# Choosing the thickness of a film with (11-20) faces for a set surface energy in ZnCdO2 (P3m1)

At which thickness of a film with (11-20) faces does the surface energy of ZnCdO2 (P3m1) reach 0.760 J/m², within 0.004 J/m²? Calculations with PBEsol in VASP answer this. Results can be obtained at 5.1, 6.8, 8.4 and 10.1 Å only.

The first run is at 10.1 Å and gives 0.726 J/m².
The first run used an end setting. Its result is too low. So the remaining candidates all lie on one side. The run at 8.4 Å comes next. It yields 0.747 J/m².
The direction was right, but the step was too small. The next run is at 6.8 Å and gives 0.757 J/m².
The result is close enough to the target. No further runs are needed.

All runs are listed below in the order they were made.

\begin{tabular}{lr}
\hline
thickness (Å) & surface energy (J/m²) \\
\hline
10.1 & 0.726 \\
8.4 & 0.747 \\
6.8 & 0.757 \\
\hline
\end{tabular}